This section concerns the pressure needed for the density of HfNb4N5 (Immm) to reach 9.44 g/cm³, within a tolerance of 0.03 g/cm³. I ran CHGNet 0.3.0 calculations in the chgnet package at successive settings. Calculations can be carried out only at the following settings: 0, 5, 10 and 15 GPa.

The first run, at 0 GPa, gave 9.23 g/cm³.

The value obtained so far was too low. Since pressure raises the density, I chose 10 GPa as the next setting, which gave 9.60 g/cm³.

The last two runs, joined by a straight line, point to about 5.7 GPa. At 5 GPa, the closest available setting, I obtained 9.42 g/cm³.

This is close enough to 9.44 g/cm³ to fall within the tolerance, so no further runs were needed.